## An electron affinity to order: picking from films with (110) faces

The search covers 15 films with (110) faces, looking for one with an electron affinity of 3.746 eV, within 0.100 eV. Each candidate is calculated separately with PBE+D3(BJ) in GPAW 26.7.0. These calculations start from structures that had already been relaxed with PBE. Each candidate's band gap has been calculated before. The values are as follows.

| candidate | crystal structure | film | band gap (eV) |
|---|---|---|---|
| AlSb(110) | zinc blende | 13.2 Å | 0.717 |
| InP(110) | zinc blende | 6.3 Å | 0.721 |
| SnSe2(110) | I-42d | 22.3 Å | 1.067 |
| BaS(110) | rock salt | 6.8 Å | 1.104 |
| CdS(110) | zinc blende | 8.4 Å | 1.643 |
| InSb(110) | zinc blende | 9.4 Å | 0.714 |
| ZnTe(110) | zinc blende | 8.7 Å | 1.747 |
| BAs(110) | zinc blende | 15.3 Å | 0.374 |
| GaBi(110) | zinc blende | 4.6 Å | 0.627 |
| InCuSe2(110) | I-42d | 4.1 Å | 1.253 |
| LiCuH2(110) | I-42d | 7.5 Å | 1.611 |
| HgSe(110) | zinc blende | 15.5 Å | 0.154 |
| SiGeO4(110) | C222_1 | 15.2 Å | 4.125 |
| LiZnP(110) | half-Heusler | 10.2 Å | 1.187 |
| SiC(110) | zinc blende | 4.6 Å, H-capped | 2.718 |

Within films with (110) faces, earlier results link a larger band gap to a smaller electron affinity in most cases. That link steers the choice. We begin with BAs(110). Its electron affinity comes out as 4.574 eV. The value is above the target, so the next choice is InCuSe2(110), with a larger band gap of 1.253 eV, and it gives 3.790 eV. That matches the target of 3.746 eV within the tolerance, so the search ends with this crystal.